The task is to find the pressure at which the volume per atom of Al3Ni2 (P-3m1) reaches 12.93 Å³, within 0.02 Å³. This is determined by calculations with LDA in SIESTA 5.4.2. Runs are limited to 0, 2, 4 and 6 GPa.

The first run, at 6 GPa, gives 12.63 Å³.

The current result is too low. Since pressure lowers the volume per atom, the next run uses 4 GPa, on the side this indicates. It gives 12.78 Å³.

A linear estimate from the last two points puts the target near 2.0 GPa. The run at 2 GPa, the closest available setting, gives 12.94 Å³.

This is within the tolerance, and the search ends.